Dependence of the c-axis Drude plasma energy of IrO2 (rutile) on biaxial strain in the (001) plane

The aim is the biaxial strain in the (001) plane that brings the c-axis Drude plasma energy of IrO2 (rutile) to 3.02 eV within 0.01 eV. The calculations use PBEsol in the unnamed plane-wave code. Calculations are available only at 0, +0.8, +1.6 and +2.4 %.

Starting at 0 %, we obtain 3.26 eV. Because the first run, at the end of the range, produced a value above the target, the search continued on the only side left. The run at +1.6 % gave 3.11 eV. Drawing a straight line through the last two results gives about +2.56 % for the target. At +2.4 %, the nearest setting available, the result is 3.02 eV. This result lies within the tolerance, which ends the search after three runs.

For reference, the table gives all runs in the sequence in which they were performed.

| strain (%) | c-axis Drude plasma energy (eV) |
|---|---|
| 0 | 3.26 |
| 1.6 | 3.11 |
| 2.4 | 3.02 |